Which of 9 crystals that contain titanium has a volume per atom of 20.4 Å³, within 0.4 Å³? The volume per atom is calculated with MACE-MPA-0 in MACE, one candidate at a time. For every candidate, the mean atomic mass is known in advance. The values are as follows.

```
candidate	structure	mean atomic mass (u)
Ti4AlN3	P6_3/mmc	32.6
HfTiO4	F-43m	48.4
MgTi2ZnO6	Cm	28.1
LaTi2BiO6	Pmm2	54.0
CeTi2Si2Sb	P4mm	69.0
Ti2ZnPt	P4mm	89.0
TiO	rock salt	31.9
Zr4Ti2NbN7	R-3m	46.5
Ti6AlInC2	P4/mmm	45.3
```

Earlier results for crystals that contain titanium show that those with a higher mean atomic mass mostly have a larger volume per atom. This guides the choice of the next candidate. The search starts with Zr4Ti2NbN7, which gives a volume per atom of 11.3 Å³. This is too low, so a crystal with a higher mean atomic mass is next: CeTi2Si2Sb, whose mean atomic mass is 69.0 u. It gives 20.4 Å³. The search ends here, as this crystal is the one that was looked for.